Question: which of the 12 films with (100) faces that contain carbon has a surface energy of 1.4 J/m², within 0.1 J/m²? I calculate the surface energy with r2SCAN in the unnamed plane-wave code, one candidate at a time.

Table of mean nearest-neighbour distance for the candidates, taken from earlier calculations:

```json
[
  {"candidate": "LuC2(100)", "crystal structure": "I4/mmm", "film": "8.8 Å", "mean nearest-neighbour distance (Å)": 1.66},
  {"candidate": "GeSn2C(100)", "crystal structure": "Pmn2_1", "film": "3.9 Å", "mean nearest-neighbour distance (Å)": 2.22},
  {"candidate": "NbW2CN2(100)", "crystal structure": "C2", "film": "12.1 Å", "mean nearest-neighbour distance (Å)": 2.13},
  {"candidate": "SiC(100)", "crystal structure": "C2/m", "film": "10.0 Å", "mean nearest-neighbour distance (Å)": 1.72},
  {"candidate": "Ti3CN2(100)", "crystal structure": "C2/m", "film": "13.5 Å", "mean nearest-neighbour distance (Å)": 2.06},
  {"candidate": "LaBC(100)", "crystal structure": "I4mm", "film": "9.9 Å", "mean nearest-neighbour distance (Å)": 1.80},
  {"candidate": "Si2GeSnC2(100)", "crystal structure": "Imm2", "film": "6.2 Å", "mean nearest-neighbour distance (Å)": 1.99},
  {"candidate": "YNi2B2C(100)", "crystal structure": "I4/mmm", "film": "5.3 Å", "mean nearest-neighbour distance (Å)": 1.82},
  {"candidate": "Ta2VC3(100)", "crystal structure": "Immm", "film": "9.2 Å", "mean nearest-neighbour distance (Å)": 2.08},
  {"candidate": "ZrCoBC(100)", "crystal structure": "P4/nmm", "film": "10.1 Å", "mean nearest-neighbour distance (Å)": 1.83},
  {"candidate": "TaNb3V2C6(100)", "crystal structure": "C2/m", "film": "9.2 Å", "mean nearest-neighbour distance (Å)": 2.10},
  {"candidate": "CO2(100)", "crystal structure": "P4_12_12", "film": "8.0 Å", "mean nearest-neighbour distance (Å)": 1.30}
]
```

For films with (100) faces that contain carbon, earlier results suggest that the surface energy is mostly higher where the mean nearest-neighbour distance is larger. I pick candidates on that basis.

1. I start with TaNb3V2C6(100): 3.1 J/m².
2. The result is too high. Next is SiC(100), with a mean nearest-neighbour distance of 1.72 Å, which is smaller. It gives 1.3 J/m².

This is the crystal I was looking for, and the search ends after two runs.